The question is which of 14 crystals that contain silicon has a volume per atom of 17.3 Å³, within 0.3 Å³. The volume per atom is calculated with PBEsol in VASP 6.6.1, one candidate at a time.

The mean atomic mass of each candidate is already known and is listed in the following table.

| candidate | structure | mean atomic mass (u) |
|---|---|---|
| NiIrSi | half-Heusler | 93.0 |
| SiGe5SnC5 | Pm | 47.5 |
| ZrSi2SnO8 | Pmmm | 32.8 |
| Hf2SiGeO8 | P2/m | 48.8 |
| TaV2SiC2 | P3m1 | 55.8 |
| Ti2Ni2SiGe | Pmn2_1 | 52.3 |
| GdYSi4 | I-4m2 | 59.7 |
| CoSi | P4/mmm | 43.5 |
| ZrNbSi2 | Pmc2_1 | 60.1 |
| ScTiInSiO7 | P1 | 31.6 |
| CoSi | zinc blende | 43.5 |
| ScSiO | R-3m | 29.7 |
| YSi | Cmcm | 58.5 |
| HfSiSe | P4/nmm | 95.2 |

The choice was guided by earlier results for crystals that contain silicon, in which a higher mean atomic mass usually accompanied a larger volume per atom. The search begins with CoSi (P4/mmm), which gives 10.4 Å³. The result lies below the target, and the search moves to a higher mean atomic mass. For NiIrSi (93.0 u) the calculation yields 13.8 Å³. This is too low, so a crystal with a higher mean atomic mass is taken next: HfSiSe, with a mean atomic mass of 95.2 u. It gives 17.5 Å³. Its result meets the target of 17.3 Å³ within the tolerance, which identifies it as the crystal sought.